Our target is an entropy at 298 K of 31.8 J/(K·mol of atoms) for V (bcc), with a tolerance of 0.3 J/(K·mol of atoms). The setting we vary is the share of V replaced by Nb, and each run uses PBEsol in VASP 6.6.1. Runs are limited to 0, 25, 50, 75 and 100 %, and no other setting can be chosen.

At 0 %, the first calculation gives 30.0 J/(K·mol of atoms).

The first run used the setting at one end of the available range, and its result was too low. That leaves only the settings on one side, so the workflow moves on to 25 %, which gives 31.7 J/(K·mol of atoms).

That is close enough to 31.8 J/(K·mol of atoms) to fall within the tolerance, and the search stops after two runs.